For SnP2S6 (single layer), the aim is to find the biaxial strain in its plane at which the band gap becomes 1.25 eV, within 0.01 eV. This was done with PBE+D3, using PySCF. The structures used here come from an earlier relaxation with PBE, not with the method used for these values. Keep in mind that we can run it at 0, +1, +2 and +4 %, and at no other setting.

The first setting tried was 0 %, and it gave 1.29 eV.

Next comes +1 %, with a result of 1.28 eV. The reason for this choice is that the first run, at an end of the available settings, gave a value that was too high, which leaves only one side open.

A straight line through the last two runs reaches the target at about +4.0 %. The nearest setting available is +4 %, which gave 1.15 eV.

A linear estimate from the last two runs gives about +1.7 %. The next run was therefore at +2 %, the nearest available setting, with a result of 1.25 eV.

This result is close enough to 1.25 eV, so no further runs are needed. The search took four runs in total.